You wanted to know what biaxial strain in the (001) plane brings the strain normal to the plane of SiGe3 (P2_1/m) to 0.4 %, give or take 0.1 %. I ran r2SCAN calculations in VASP to find out. I should mention that I'm limited to -2, -1, +1 and +2 %, and runs at any other setting aren't possible.

Starting at +2 %, I obtained -0.7 %. Because a crystal that is stretched in a plane usually gets thinner across it, a value that is too low tells you which side of the range to search. I therefore went to +1 % and got -0.4 %. Fitting a straight line to the last two runs points to about -1.7 %. The run at -2 %, as close to that as the settings allow, gave 0.9 %. A linear estimate from the last two points puts the target at roughly -0.8 %, so the next run was at -1 %, the closest available setting, giving 0.4 %. That falls within the tolerance, so no further runs were needed.